## Target minimum direct gap for NaRhO2 (R-3m) through adjustment of the biaxial strain in the (11-20) plane

The question here is at which biaxial strain in the (11-20) plane the minimum direct gap of NaRhO2 (R-3m) reaches 1.334 eV, within 0.010 eV. We answer it with PBEsol calculations in FLEUR MaX-R8.1. Keep in mind that calculations can be run only at 0, +1, +2 and +3 %, so the answer has to be one of these settings.

The search begins at 0 %, with a result of 1.357 eV. Because the first run already sat at the end of the range and came out too high, every remaining setting lies on one side of it. We therefore continued with +2 % and obtained 1.252 eV. The runs at 0 % and +2 % fall on either side of the target. We therefore run at +1 %, between them, and get 1.308 eV. No setting reaches the target of 1.334 eV within the tolerance. The neighbouring settings 0 % and +1 % give results on either side of it, but neither is close enough. The closest is 0 %, with 1.357 eV. A straight line between the two results reaches the target at about +0.5 %.